**Finding the thickness of a film with (100) faces that gives Al4GaP5 (I-4) a target electron affinity**

For Al4GaP5 (I-4), I need the thickness of a film with (100) faces that brings the electron affinity to 4.78 eV, within 0.02 eV. The runs use PBEsol in VASP 6.6.1. Runs are possible at 4.3, 8.6, 13 and 17.3 Å only.

First run, at 8.6 Å: 4.91 eV. That is above the target. I cannot yet tell the direction, so I run 17.3 Å as well. Result: 4.72 eV. The target sits between the results at 8.6 Å and 17.3 Å. So I run 13 Å. Result: 4.77 eV. This is close enough to 4.78 eV. The search ends after three runs.